## Matching a target Fermi velocity in TaWC2 (P4/mmm) by varying the biaxial strain in the (001) plane

For TaWC2 (P4/mmm), a Fermi velocity of 8.469 ×10⁵ m/s is wanted, within 0.009 ×10⁵ m/s. The biaxial strain in the (001) plane that gives it is found from RPBE calculations in PySCF 2.15.1. A separate method, PBEsol, was used earlier to relax the structures. The runs are limited to -1.5, -0.75, 0, +0.75 and +1.5 %.

The first run is made at 0 %. It gives 8.450 ×10⁵ m/s. The value is too low. Which way to go cannot be told from one run. A second run at +0.75 % gives 8.378 ×10⁵ m/s. The last change moved away from the target. So −1.5 % is tried instead. The result is 8.508 ×10⁵ m/s. A straight line through the last two runs reaches the target at about −0.82 %. The nearest available setting is −0.75 %. It gives 8.496 ×10⁵ m/s. Between −0.75 % and 0 %, no further settings are available. The target of 8.469 ×10⁵ m/s falls between their results, but neither is within the tolerance. The closer value, 8.450 ×10⁵ m/s, is given by 0 %. By a straight line between the two results, the target would be reached at about −0.31 %.

The runs are collected in the table below. They are given in the order in which they were carried out.

| strain (%) | mean Fermi velocity (×10⁵ m/s) |
|---|---|
| 0 | 8.450 |
| 0.75 | 8.378 |
| −1.5 | 8.508 |
| −0.75 | 8.496 |